Choice of pressure for a target density in Cs2CuSbF6 (P4/mmm)

We look for the pressure at which Cs2CuSbF6 (P4/mmm) has a density of 5.674 g/cm³, within 0.060 g/cm³. The runs use PBEsol in Quantum ESPRESSO 7.5. The calculations are restricted to the settings 0, 2.5, 5 and 10 GPa.

At 2.5 GPa, the first run yields 5.396 g/cm³.

The last result is too low, and pressure raises the density. Accordingly, 5 GPa is tried next. It yields 5.638 g/cm³. This meets the target 5.674 g/cm³ within the tolerance. The search ends, having taken two runs.